The question for AlGaIn2O6 (R3) is at which strain along [11-20] under uniaxial stress its transverse strain reaches 1.1 %, within 0.1 %. We answer it with PBEsol calculations in VASP. The settings available for runs are -3, -1.5, +1.5 and +3 %, and only those.

Our first run is at −1.5 %. It comes out at 0.5 %. So far the result is too low. We know that a crystal that is stretched in one direction usually shrinks across it, so that points to −3 % as the next setting. It gives 1.1 %. The search ends here, since this is within the tolerance. Total: two runs.